At which strain along the line at right angles to a shortest lattice vector under uniaxial stress does GaIn3Te2Se2 (single layer) reach a film height of 5.647 Å, to within 0.006 Å? This is settled by PBEsol calculations run in VASP. We can run at -2, -1, 0, +1 and +2 %, with nothing in between.

Run 1, at +1 %, comes out at 5.620 Å.

That is too low, and one run does not show which way to move, so a second run goes at -1 %. It gives 5.682 Å.

Drawing a straight line through the two latest results puts the target at about +0.1 %, so 0 % is used as the nearest available setting. Result: 5.651 Å.

That is within tolerance, so the search stops here.